## Locating the pressure at which GaB5P3N3 (P-6m2) attains a given change in volume per atom

We seek the pressure at which the change in volume per atom of GaB5P3N3 (P-6m2) equals -1.7 % to within 0.2 %. The calculations use rev-vdW-DF2 as implemented in VASP. Runs are limited to 0.5, 1, 1.5 and 2 GPa, and no intermediate settings are available.

Starting at 2 GPa, we obtain -5.8 %. At the extreme setting used first, the value was too low. Settings on one side are therefore the only ones left, and 1.5 GPa was tried next. It gave -4.6 %. Drawing a straight line through the two most recent points gives about 0.29 GPa for the target. The closest setting we can use is 0.5 GPa, and it yields -1.7 %. This lies within the tolerance, and the search is complete after three runs in total.